We want to know at which strain along [11-20] under uniaxial stress the transverse strain of SiGe11 (P3m1) comes to -0.23 %, allowing a deviation of 0.03 %. Calculations with PBE in the unnamed plane-wave code give the answer. The set of allowed settings is limited to -1.5, -0.75, +0.75 and +1.5 %.

A first calculation at -0.75 % yields 0.12 %.

At this point the value is too high. It is known that a crystal that is stretched in one direction usually shrinks across it, so the search moves to +0.75 %. The result there is -0.12 %.

Following a straight line through the last two points, the target should lie near +1.44 %. So the next run is at +1.5 %, the closest setting, and gives -0.25 %.

With this result close enough to -0.23 %, the search ends after three runs.

The following table shows each of the runs described above, in chronological order.

```json
[
  {"strain (%)": -0.75, "transverse strain (%)": 0.12},
  {"strain (%)": 0.75, "transverse strain (%)": -0.12},
  {"strain (%)": 1.5, "transverse strain (%)": -0.25}
]
```